I go through 10 crystals that contain nitrogen one by one, calculating the density with r2SCAN in the unnamed plane-wave code, until one is within 0.3 g/cm³ of 11.8 g/cm³. Known mean atomic mass of each candidate:

| candidate | structure | mean atomic mass (u) |
|---|---|---|
| Zr2HfCN2 | I4/mmm | 66.8 |
| W6MoN7 | P-6m2 | 92.6 |
| ZrTiNbN3 | I4mm | 45.7 |
| ZrHfAlN3 | I4mm | 56.5 |
| TaWN2 | Cm | 98.2 |
| HfTiMo2N4 | P2/m | 59.3 |
| Sc6In2CN | Fm-3m | 52.5 |
| HfNbRu2N4 | P3m1 | 66.2 |
| Ta2VN3 | P-6 | 75.8 |
| Mg4Si3SnN8 | P3m1 | 25.8 |

For crystals that contain nitrogen, earlier results suggest that the density is mostly higher where the mean atomic mass is higher. I pick candidates on that basis.

For HfTiMo2N4, the first candidate, the density is 9.5 g/cm³. The result is too low. Next is Ta2VN3, with a mean atomic mass of 75.8 u, which is higher. It gives 11.8 g/cm³. This is the crystal sought. Search finished after two runs.